Biaxial strain in the (100) plane needed for the target volume per atom of NbRu3O8 (Cmmm)

Goal: the biaxial strain in the (100) plane at which the volume per atom of NbRu3O8 (Cmmm) reaches 10.42 Å³, within 0.03 Å³. Calculations with GFN1-xTB in tblite answer this. At present, runs can be done only at -2, -1, 0, +1 and +2 %.

At -1 %, the first run gives 10.54 Å³.

The value so far is too high. Since stretching a crystal usually gives it more volume, the next run used -2 %, which gave 10.41 Å³. This is close enough to the target, and the search ends after two runs.